### Finding the biaxial strain in the (010) plane for a target mean nearest-neighbour distance in Na5LiS6 (Amm2)

For Na5LiS6 (Amm2), the mean nearest-neighbour distance depends on the biaxial strain in the (010) plane. This search finds the biaxial strain in the (010) plane that gives a mean nearest-neighbour distance of 2.4874 Å, within 0.0008 Å. The calculations are done with PBEsol in GPAW 26.7.0. Only the settings 0, +0.8, +1.6 and +2.4 % are available for runs.

The first run is at 0 %. It gives 2.4805 Å. The current value is too low. It is known that stretching a crystal usually moves its atoms apart. The search therefore moves to +1.6 %, which gives 2.4922 Å.

A linear estimate from the last two runs puts the target near +0.94 %. The closest setting that can be used is +0.8 %. It gives 2.4871 Å. This meets the tolerance. The workflow ends the search.